### Fe2Ni5 (Immm): lattice parameter c against share of Ni replaced by Co

At which share of Ni replaced by Co does the lattice parameter c of Fe2Ni5 (Immm) reach 17.5444 Å, within 0.0010 Å? Calculations with PBE in the unnamed plane-wave code answer this. The runs are limited to 0, 4, 10 and 20 %.

A run at 20 % comes first. It gives 17.5159 Å. The first run at an extreme setting gave a value that was too low. This leaves settings on one side only. We therefore try 10 %. The result is 17.5385 Å. That step helped, but not enough. We go on to 0 %. There the value is 17.5444 Å. The result lies within the tolerance. No further runs are needed.